Goal: among 10 crystals of space group Imm2, find one with a mean nearest-neighbour distance of 1.89 Å within 0.02 Å. Each candidate is calculated in turn with MACE-MPA-0+D3(BJ) using MACE. Known values of mean atomic mass for the candidates are as follows.

| candidate | mean atomic mass (u) |
|---|---|
| In5AsP4 | 77.29 |
| Al2InAs3 | 65.59 |
| Mg2Zn2SiSnO8 | 32.44 |
| Zn4CdTe4S | 91.64 |
| Al2InSb3 | 89.01 |
| Al3SbAs2 | 58.76 |
| BaHfAl2O6 | 46.58 |
| ScPb2BiO6 | 76.43 |
| Al2InP3 | 43.62 |
| Ga3SbAs2 | 80.13 |

For crystals of space group Imm2, a higher mean atomic mass has mostly gone with a larger mean nearest-neighbour distance in earlier results. The choice is guided by that.

1. The first candidate is Al2InP3, and its mean nearest-neighbour distance comes out as 2.39 Å.
2. Since the result exceeds the target, Mg2Zn2SiSnO8 follows, with a lower mean atomic mass of 32.44 u, and yields 1.89 Å.

That matches the target of 1.89 Å, so this is the crystal the search was looking for. Total: two runs.